I searched for the share of Pd replaced by Ni at which the volume per atom of FeCoPd (P3m1) is 12.13 Å³, give or take 0.10 Å³, using PBEsol in the unnamed plane-wave code. Keep in mind that the calculations can only be done at 0, 33.3, 66.7 and 100 %.

The first run, at 33.3 %, gave 11.79 Å³. It came out too low. To find out which way to go, I ran 0 % as well and got 12.37 Å³. Neither of the adjacent settings 0 % and 33.3 % gets within the tolerance, although 12.13 Å³ lies between what they give. The best of them is 0 %, with 12.37 Å³. By linear interpolation the target would be reached at about 14 %, which is not one of the available settings.